The task was to determine at which pressure Pt (diamond) has a volume per atom of 22.95 Å³ to within 0.02 Å³. I answered it with PBEsol runs in the unnamed code. Only the settings -2, 0, 0.3 and 0.7 GPa are open to me for calculations.

The first run, at 0 GPa, gave 23.06 Å³. At this point the result is too high. I know that pressure lowers the volume per atom, so the next setting to try is 0.3 GPa. It gave 22.96 Å³. The result lies within the tolerance of the target, so no further runs are needed.